### Selection of a crystal from crystals of three elements by its transverse speed of sound

This section identifies a crystal among 11 crystals of three elements whose transverse speed of sound equals 3.9 km/s within 0.1 km/s. Each candidate is calculated in turn with PBEsol in the unnamed plane-wave code. We list the mean nearest-neighbour distance of all candidates, taken from earlier calculations, in the table below.

| candidate | structure | mean nearest-neighbour distance (Å) |
|---|---|---|
| MgZn2O3 | P6_3mc | 1.9708 |
| HfTa3C4 | P4/mmm | 2.2251 |
| TaPt2Mo5 | P-4m2 | 2.5568 |
| Hf2Al3Pd | R-3m | 2.7193 |
| TaAlO4 | I4_1/amd | 1.7789 |
| Zr3CN2 | I4/mmm | 2.2852 |
| HfSi5N8 | R-3m | 1.8426 |
| In2AuPd2 | P3m1 | 2.6688 |
| Al5Sb3As2 | Imm2 | 2.5270 |
| Al4InN5 | R-3m | 2.0669 |
| AlRe2B2 | Cmmm | 2.1144 |

The choice of candidates follows a trend seen in earlier results for crystals of three elements. In these, a larger mean nearest-neighbour distance usually comes with a lower transverse speed of sound.

HfSi5N8 comes first, with a calculated transverse speed of sound of 5.8 km/s.

Since the result is too high, the next candidate has a larger mean nearest-neighbour distance. HfTa3C4 (2.2251 Å) gives 3.9 km/s.

This crystal fulfils the criterion, which concludes the search.